## Step by step: setting the volume per atom of NaHO (Cmcm) with the pressure

Here we search for the pressure that gives NaHO (Cmcm) a volume per atom of 10.50 Å³, to within 0.10 Å³. The calculations are done with PBE, using VASP. Before we look for an answer, keep in mind that calculations can only be run at a fixed set of settings, namely 0, 1.5, 3 and 6 GPa.

The search starts at 0 GPa, where the result is 11.23 Å³. Let us use what we know from physics. The current value is too high, and pressure lowers the volume per atom. That points us toward 3 GPa, and the calculation gives 10.07 Å³. The last two runs define a straight line, and that line reaches the target near 1.9 GPa. The closest setting on offer is 1.5 GPa. It gives 10.51 Å³. This is within the tolerance, so we stop. In total the search needed three runs.